This search concerns ScInCu2O4 (P2/m): which biaxial strain in the (001) plane gives a strain normal to the plane of 0.3 %, within 0.1 %? Each run is a SevenNet-0 calculation in SevenNet. We can only run the calculations at -1, -0.5, +0.5 and +1 %.

At +0.5 %, the first result is −0.3 %.

The current value is too low. From physics, a crystal that is stretched in a plane usually gets thinner across it. That points us to −1 %, and the run gives 0.6 %.

The linear estimate from the last two runs puts the target near −0.50 %. We run at −0.5 %, the closest setting available, and get 0.3 %.

That result is close enough to the target of 0.3 %, and we stop after three runs.